### Finding the uniaxial strain along z that gives SiO2 (rutile) a set volume per atom

Task: find the uniaxial strain along z at which the volume per atom of SiO2 (rutile) reaches 7.70 Å³ within 0.01 Å³, using LDA calculations in the unnamed plane-wave code. The calculations can be run at 0, +0.6, +1.2, +1.8, +2.4 and +3 % and at no other setting.

The first run, at 0 %, gives 7.66 Å³. Because stretching a crystal usually gives it more volume, a value that is too low calls for +1.2 %. Result: 7.75 Å³. Drawing a straight line through the last two results gives roughly +0.53 %. The closest setting, +0.6 %, yields 7.70 Å³. This lies within the tolerance. Done after three runs.

The table below gathers these runs in sequence.

| strain (%) | volume per atom (Å³) |
|---|---|
| 0 | 7.66 |
| 1.2 | 7.75 |
| 0.6 | 7.70 |